Finding the biaxial strain in the (0001) plane that gives Sc2GaN3 (P-3m1) a chosen minimum optical phonon frequency

The task is to find the biaxial strain in the (0001) plane at which Sc2GaN3 (P-3m1) has a minimum optical phonon frequency of 115.0 cm⁻¹, to within 0.6 cm⁻¹. The calculations use MACE-MPA-0 in MACE. Only the following settings are available for runs: -2.25, -1.5, -0.75 and 0 %.

The run at 0 % comes first and gives 104.0 cm⁻¹.
An initial calculation at the limit of the range gave a value below the target. Only settings in one direction are therefore left, and -0.75 % follows with 107.7 cm⁻¹.
The linear estimate from the last two runs is about -2.23 %. The nearest setting we can use is -2.25 %, and it yields 115.0 cm⁻¹.
Since this is within the tolerance, the search is finished after three runs.